# Crystals that contain gallium screened by Debye temperature

Among 11 crystals that contain gallium, one with a Debye temperature of 321.27 K, within 10.00 K, was sought. Each candidate was calculated in turn with PET-MAD-S 1.6 in UPET 0.3.1. Earlier calculations had already given the mean nearest-neighbour distance for every candidate, as shown in the following table.

```
candidate          mean nearest-neighbour distance (Å)
GaInCdS4 (Ama2)                                   2.33
AlGa2As2P (I-4m2)                                 2.41
Mg3GaC (Pm-3m)                                    2.37
Sc2Ga (P6_3/mmc)                                  2.87
AlGa3Sb2P2 (P3m1)                                 2.46
Al4GaP4N (Imm2)                                   2.19
V2GaInO8 (P-1)                                    1.81
AlGa2In4As7 (C2)                                  2.52
Ga7Sb6As (R3m)                                    2.61
GaInSb2 (R-3m)                                    2.92
Al2Ga4As3P3 (P1)                                  2.39
```

Candidates were chosen using a trend seen in earlier results for crystals that contain gallium, where a larger mean nearest-neighbour distance mostly came with a lower Debye temperature.

The first candidate was Ga7Sb6As, with a Debye temperature of 258.12 K. Being too low, this pointed to a crystal with a smaller mean nearest-neighbour distance. The choice was AlGa3Sb2P2, with 2.46 Å, and it gave 322.04 K. This was the crystal that had been looked for, and the search ended after two runs.